## Strain along [1-100] under uniaxial stress as a route to a target density in TaSe2 (P6_3/mmc)

At what strain along [1-100] under uniaxial stress does the density of TaSe2 (P6_3/mmc) reach 8.401 g/cm³ within 0.010 g/cm³? Runs with r2SCAN+D3(BJ) in the unnamed plane-wave code settle this. Calculations are available only at -2.4, -1.2, 0, +1.2 and +2.4 %, so the answer must be chosen from these settings.

Starting at -1.2 % gives 8.486 g/cm³. It is known that stretching a crystal usually lowers its density. The present value is too high, so the search moves to +1.2 % and obtains 8.370 g/cm³. A straight line through the last two runs reaches the target near +0.6 %. The nearest available setting, 0 %, gives 8.428 g/cm³. No available setting meets the target. The results for 0 % and +1.2 %, which are neighbouring settings, bracket 8.401 g/cm³, but neither lies within the tolerance. The closer is 0 %, with 8.428 g/cm³, and a straight line between the two results reaches 8.401 g/cm³ at about +0.6 %.